# Setting the maximum zone-centre phonon frequency without LO shift of In2SbI (P6_3mc) by varying the biaxial strain in the (0001) plane

The aim is a maximum zone-centre phonon frequency without LO shift of 173.6 cm⁻¹ for In2SbI (P6_3mc), within 0.6 cm⁻¹. The biaxial strain in the (0001) plane required is searched for with PBE+D3(BJ) in VASP 6.6.1. Calculations are available for -1, 0, +1 and +2 % only.

At 0 %, the first run yields 181.3 cm⁻¹. As the result is too high and its dependence on the setting is not yet known, +1 % is tried as a second point. It yields 177.5 cm⁻¹. A straight line through the last two runs reaches the target at about +2.0 %. The nearest available setting, +2 %, gives 173.5 cm⁻¹. The target is thus met within the tolerance after three runs.